Which share of Hg replaced by Zn gives CdHg3S4 (P-43m) a band gap of 1.67 eV, within 0.08 eV? Runs with PBE in VASP 6.6.1 settle it. You can run the calculation at 0, 33.3, 66.7 and 100 %, but at no other setting.

The first run, at 33.3 %, gives 0.35 eV. Too low. With a single point the direction is unknown, so we try 100 %, which gives 1.68 eV. The result is close enough to 1.67 eV, and the search ends here. For exactly 1.67 eV, interpolation between the runs suggests about 99.5 %.